## How the thickness of a film with (110) faces sets the band gap of MgO (rock salt)

In this example, the question is at which thickness of a film with (110) faces the band gap of MgO (rock salt) reaches 2.09 eV, within 0.01 eV. To answer it, we run calculations with PBEsol in Quantum ESPRESSO. You cannot pick any value you like here. Runs are possible at 6, 8.9, 11.9 and 14.9 Å, and at no other settings.

The first calculation, at 6 Å, gives 2.01 eV.

The first run already used a setting at the end of the range, and its value came out too low. That leaves only the settings on one side of it, so the next run uses 11.9 Å. It gives 2.16 eV.

Because the target sits between the values at 6 Å and 11.9 Å, the next setting is 8.9 Å, which yields 2.09 eV.

This result is close enough to the target of 2.09 eV, and the search stops here after three runs.